### The biaxial strain in the (0001) plane at which AlIn3As4 (R3m) reaches the wanted mean nearest-neighbour distance

For AlIn3As4 (R3m), we want a mean nearest-neighbour distance of 2.565 Å (within 0.001 Å) and ask which biaxial strain in the (0001) plane gives it. Calculations with PBEsol in VASP 6.6.1 were used to find out. The runs were limited to -2.4, -1.6, -0.8 and 0 %, so no other settings were available to us.

The run at −2.4 % comes out at 2.539 Å. Our current value is too low. From physics we expect that stretching a crystal usually moves its atoms apart. Following that, we chose −0.8 %, and it gave 2.556 Å. The linear estimate from the last two runs is about +0.05 %. We used 0 %, the nearest available setting, which gives 2.565 Å. This is close enough to 2.565 Å, and we are done after three runs.